At which isotropic strain does the volume per atom of Mo (bcc) reach 14.9 Å³, within 0.1 Å³? We answer this with r2SCAN calculations in the unnamed code. The choice of setting is limited to -3, -2.5, -2, -1.5, -1, -0.5 and 0 %.

A first calculation at 0 % yields 15.6 Å³. The value so far is too high. Since a stretched lattice has more volume per atom, the next setting is -1.5 %. It gives 14.9 Å³. That is close enough to 14.9 Å³. No further runs are needed.